# Finding a crystal with a given electron affinity among films with (11-20) faces

Among 13 films with (11-20) faces, I searched for one whose electron affinity is 3.4 eV to within 0.1 eV. Each candidate was calculated separately with PBEsol in GPAW.

For each candidate, the band gap from earlier calculations is as follows.

```
candidate        crystal structure             film  band gap (eV)
MgSnSb2(11-20)                 R3m            9.3 Å           0.31
Al2O3(11-20)                   R3m            6.0 Å           4.03
SiGe3(11-20)                   R3m  7.9 Å, H-capped           1.11
ZnSiN2(11-20)                  R3m            6.1 Å           1.47
MgZn2Te3(11-20)               P3m1            8.7 Å           2.01
Al2AsP(11-20)                 P3m1            7.9 Å           1.70
Al2PN(11-20)                   R3m            5.2 Å           0.77
ZnCdTe2(11-20)                P3m1            4.4 Å           2.49
Ga3InC3(11-20)               P-6m2            3.4 Å           0.45
GeSe(11-20)                    R3m            9.8 Å           0.49
B2PN(11-20)                    R3m            5.8 Å           1.08
Ba2HF3(11-20)                  R3m            4.4 Å           3.52
ZnCdO2(11-20)                  R3m            8.4 Å           0.76
```

For films with (11-20) faces, earlier results show that a larger band gap mostly goes with a smaller electron affinity, and I choose the next candidate on that basis.

Starting candidate: B2PN(11-20), result 4.3 eV.

To bring the value down, I picked MgZn2Te3(11-20), with a larger band gap (2.01 eV), and got 3.4 eV.

This is the crystal the search was meant to find, and no further candidates need checking.